# Finding a crystal with a chosen volume per atom among crystals that contain lithium

Problem: among 12 crystals that contain lithium, find one with a volume per atom within 0.50 Å³ of 11.46 Å³. Method: PBE, in CP2K, calculating one candidate after another. To guide the search, we use the mean atomic mass of each candidate, which is already available:

| candidate | mean atomic mass (u) |
|---|---|
| Li2TaNbO6 (Amm2) | 38.37 |
| Li2ZnAg4Pb (R-3m) | 89.74 |
| Li4TaSbO6 (C2) | 35.54 |
| Li2ICl (R-3m) | 44.06 |
| Li2AuSn (F-43m) | 82.39 |
| Li6SbPTe8 (Amm2) | 75.95 |
| LiNb2InN4 (I-4m2) | 45.45 |
| LiNbSe3 (R3c) | 67.35 |
| Li6MoO6 (R-3) | 17.97 |
| LiSbS2 (P-3m1) | 48.21 |
| LiCd2Ru (Heusler) | 83.21 |
| Li4YNbO6 (C2) | 25.46 |

We can be guided by a trend seen before in crystals that contain lithium: those with a higher mean atomic mass mostly have a larger volume per atom.

We start with Li6MoO6. The calculation gives 10.12 Å³. The value falls short, which points to a crystal with a higher mean atomic mass. For Li4YNbO6 (mean atomic mass 25.46 u) the calculation yields 10.53 Å³. The linear estimate from the last two results is a mean atomic mass of about 42.45 u. We take Li2ICl, whose mean atomic mass of 44.06 u is nearest, and obtain 22.26 Å³. A straight line through the last two results puts the target at a mean atomic mass of about 26.93 u. Of the remaining crystals, Li4TaSbO6 comes nearest (35.54 u), and it gives 11.15 Å³. That matches the target of 11.46 Å³, and the search is complete.